Among 13 films that contain tellurium I want to find one with an electron affinity of 4.219 eV, within 0.050 eV. The electron affinity is computed with revTPSS in VASP 6.6.1 for one candidate after another. Before these calculations, the structures had been relaxed with another method, namely PBEsol. Here is the band gap of each candidate, as found in earlier calculations.

| candidate | crystal structure | film | band gap (eV) |
|---|---|---|---|
| Ta3In3Te4O8(001) | – | 8 Å, Te at the surface | 0.248 |
| Cd2TeSe(11-20) | R3m | 8.9 Å | 1.544 |
| In2TeS(110) | Pmn2_1 | 7.8 Å | 0.868 |
| HgTe(110) | – | 12 Å, Te at the surface | 0.518 |
| Sn2TeSe(11-20) | R-3m | 4.3 Å | 1.128 |
| Pb2TeSe(11-20) | R-3m | 4.4 Å | 1.406 |
| CdHgTeSe(11-20) | R3m | 8.9 Å | 1.161 |
| Cd3Te2Se(10-10) | – | 12 Å, Se at the surface | 1.393 |
| Cs2TeCl6(111) | Fm-3m | 18.1 Å | 2.775 |
| Cd3Te2S(10-10) | – | 12 Å, S at the surface | 1.290 |
| Ge2TeS(11-20) | R3m | 4.0 Å | 0.975 |
| Ge5Te2Se2S(010) | Cm | 8.0 Å | 0.533 |
| BaCdTe2(110) | – | 10 Å, Cd at the surface | 0.484 |

Earlier results tell me that, for films that contain tellurium, the electron affinity mostly goes down when the band gap goes up. This guides which candidate I try next. My first choice is Cd2TeSe(11-20), with a result of 3.973 eV. That is too low, so I turn to a crystal with a smaller band gap: Cd3Te2S(10-10), at 1.290 eV. It gives 4.227 eV. That is within the tolerance, so this is the crystal I was looking for.